For P3N5 (Imm2), we seek the share of P replaced by As at which the maximum zone-centre vibration frequency equals 1169 cm⁻¹ within 10 cm⁻¹, using PBEsol calculations in VASP. For reference, the available settings are 0, 33.3, 66.7 and 100 %, and no others.

We begin at 100 %, which gives 952 cm⁻¹. Since the first run already used the outermost setting and fell short, only one side of the range is left to try. With 66.7 %, the value comes out at 1012 cm⁻¹. The value moved toward the target but did not reach it. Going further, to 0 %, gives 1165 cm⁻¹. The result meets the target within the tolerance, which ends the search after three runs.

Below, the runs described in this text are set out in the order they were done.

\begin{tabular}{lr}
\hline
share replaced (\%) & max. vibration at Γ (cm⁻¹) \\
\hline
100 & 952 \\
66.7 & 1012 \\
0 & 1165 \\
\hline
\end{tabular}